**Search among crystals of space group R-3m for a set formation energy**

This entry records a search among 15 crystals of space group R-3m for one with a formation energy of -2.467 eV/atom, within 0.090 eV/atom. Candidates are calculated one after another with r2SCAN+D4, using VASP 6.6.1. For reference, the table below lists the volume per atom of every candidate from previous calculations.

| candidate | volume per atom (Å³) |
|---|---|
| Sb2Te3 | 33.020 |
| KN3 | 19.908 |
| Sb2TeSe2 | 29.011 |
| BiSbTe3 | 34.150 |
| NaHF2 | 11.407 |
| LiHF2 | 8.168 |
| AgInTe2 | 26.811 |
| B6P | 8.647 |
| Zn2Al3GaO8 | 9.590 |
| Sb2Se3 | 27.256 |
| CdCl2 | 24.894 |
| In2Te3 | 31.130 |
| Bi2Te3 | 35.287 |
| LiN3 | 10.667 |
| AgHF2 | 13.721 |

Among crystals of space group R-3m, a larger volume per atom has mostly gone with a higher formation energy in earlier results. The search uses this to pick the next candidate.

Starting with AgHF2, the result is -1.402 eV/atom. This is too high, so a crystal with a smaller volume per atom is tried next: LiHF2, whose volume per atom is 8.168 Å³. It gives -2.494 eV/atom. With this result the crystal sought has been found, and the search ends.